Finding the biaxial strain in the (0001) plane that gives Lu2O3 (P-3m1) a desired band gap

The question addressed here is at which biaxial strain in the (0001) plane the band gap of Lu2O3 (P-3m1) reaches 4.419 eV, within 0.005 eV, and it is answered by LAK calculations in VASP 6.6.1. Calculations are available only at -1.5, -0.75, 0, +0.75 and +1.5 %, so the answer can be given only in terms of these settings.

Starting at 0 %, the first run returns 4.462 eV.

This is too high, and a single run does not show in which direction the setting should move, so a second run is made at -1.5 %, giving 4.513 eV.

Drawing a straight line through the two most recent runs places the target at roughly +1.26 %, so the next run is made at the nearest available setting, +1.5 %, and gives 4.405 eV.

The results at 0 % and +1.5 % bracket the target, and the next run accordingly uses +0.75 %, which lies between them. It yields 4.421 eV.

This falls within the tolerance around the target of 4.419 eV, so the search closes after four runs.

By interpolation between the runs, a value of exactly 4.419 eV corresponds to a setting of about +0.844 %.